# Which strain along [111] under uniaxial stress gives GaN (zinc blende) the wanted mean nearest-neighbour distance

Here is how I found the strain along [111] under uniaxial stress at which GaN (zinc blende) has a mean nearest-neighbour distance of 1.9415 Å, to within 0.0010 Å. All runs were done with LDA in SIESTA 5.4.2. Runs are possible only at -1.5, 0, +1.5 and +3 %, so that is the set of settings to choose from.

The first run, at 0 %, gave 1.9347 Å.

The value so far was too low, and since stretching a crystal usually moves its atoms apart, the next setting had to lie on the side that corrects this. I chose +1.5 %, which gave 1.9379 Å.

The last two runs, joined by a straight line, point to about +3.2 %. I ran the nearest setting available, +3 %, which came out at 1.9411 Å.

This run, at +3 %, gave 1.9411 Å, which is close enough to 1.9415 Å, and so three runs were enough.